Crystals that contain tellurium: screening by bulk modulus

The question considered here is which of 14 crystals that contain tellurium has a bulk modulus of 75 GPa, within 2 GPa. The bulk modulus is calculated for one candidate at a time with PBEsol in Quantum ESPRESSO.

The table below gives, for each candidate, the formation energy obtained in earlier calculations.

| candidate | structure | formation energy (eV/atom) |
|---|---|---|
| Pb4Te3S | Pm-3m | -0.36 |
| SnTe | rock salt | -0.30 |
| NaAuTe | P6_3/mmc | -0.46 |
| BeTe | NiAs type | 0.07 |
| Al2TeC | R3m | 0.07 |
| Zn4Te3Se | Pmm2 | -0.45 |
| Cs5KTe2H2 | I4/mmm | -0.70 |
| Zn2HgTe2Se | I-4m2 | -0.35 |
| La3PbTe4 | Pm-3m | -1.26 |
| BeTe | rock salt | 0.10 |
| Zn4Te2SeS | P3m1 | -0.51 |
| Hg3Te2S | P3m1 | -0.13 |
| BaPb3Te4 | Pm-3m | -0.68 |
| LiAgTe | half-Heusler | -0.53 |

For crystals that contain tellurium, previous results indicate that the bulk modulus is mostly higher where the formation energy is higher. The choice of the next candidate is based on this trend.

The search begins with BaPb3Te4. Its bulk modulus is calculated to be 41 GPa.

This is too low, so a crystal with a higher formation energy is taken next: BeTe (NiAs type), whose formation energy is 0.07 eV/atom. It gives 75 GPa.

This crystal is the one sought, and the search concludes after two runs.